# Tuning the density of Au2Pb (cubic Laves) by biaxial strain in the (001) plane

At which biaxial strain in the (001) plane does the density of Au2Pb (cubic Laves) come to 15.710 g/cm³, to within 0.020 g/cm³? Calculations with PBEsol in VASP are used to find out. Settings other than -2, -1, 0, +1 and +2 % cannot be run.

The first run, at 0 %, gives 15.887 g/cm³. The last value is too high. Because stretching a crystal usually lowers its density, the search moves to +2 %. The result there is 15.696 g/cm³. The result is within the tolerance, so no further runs are needed. Total: two runs. Interpolated between the calculated settings, the point at which the value equals 15.710 g/cm³ lies at about +1.85 %.